Which pressure gives VZn4N4 (P-43m) a lattice parameter a of 4.709 Å? We accept results within 0.005 Å. The calculations use UPET with PET-OMat-S. The choice is limited to 0, 2.5, 5 and 10 GPa. A run at a setting in between is not possible.

The first setting is 0 GPa. It gives 4.760 Å. So far the result is too high. Because pressure usually shortens the lattice parameters, the next setting is 2.5 GPa. It gives 4.732 Å. Fit a straight line to the last two points. It predicts the target at about 4.6 GPa. So we try 5 GPa, which gives 4.708 Å. This is close enough to 4.709 Å. The search ends after three runs.